For PbSe (rock salt), the question is which strain along [001] under uniaxial stress yields a density of 7.84 g/cm³, within 0.01 g/cm³. The answer is sought through PET-OMat-S calculations performed with UPET 0.3.1. Results can be obtained at 0, +1.2, +2.4 and +3.6 %. Intermediate or additional settings are not available.

At +2.4 %, the initial calculation yields 7.76 g/cm³. At this stage the result is too low. It is known that stretching a crystal usually lowers its density. The search therefore moves to 0 %, where the value is 7.91 g/cm³. On a linear estimate from the last two runs, about +1.1 % is required. The run at +1.2 %, closest to this, gives 7.83 g/cm³. This meets the target within the tolerance. The search concludes after three runs.